Selecting from crystals of the CsCl type by mean nearest-neighbour distance

Among 11 crystals of the CsCl type, a crystal with a mean nearest-neighbour distance of 2.6022 Å, within 0.0300 Å, is sought. The candidates are calculated individually with revPBE in GPAW. The table below gives the known mean atomic mass for every candidate.

| candidate | mean atomic mass (u) |
|---|---|
| VFe | 53.4 |
| TiPd | 77.1 |
| TiFe | 51.9 |
| GaCo | 64.3 |
| AlRu | 64.0 |
| SrCd | 100.0 |
| AgW | 145.9 |
| InSb | 118.3 |
| TaCu | 122.2 |
| NbCu | 78.2 |
| AlFe | 41.4 |

Earlier results for crystals of the CsCl type show that those with a higher mean atomic mass mostly also have a larger mean nearest-neighbour distance. This relation guides the choice of the next candidate.

TaCu is calculated first. Its mean nearest-neighbour distance is 2.7174 Å.

Since the value exceeds the target, the next candidate has a lower mean atomic mass. This is InSb (118.3 u), which yields 3.3085 Å.

For InSb, the result departs from the target despite the trend, which indicates that factors other than mean atomic mass play a part. The search goes on. Being too high, the last result points to a lower mean atomic mass. TiFe, with 51.9 u, is calculated next and gives 2.5745 Å.

With this result inside the tolerance, the crystal is identified and the search stops.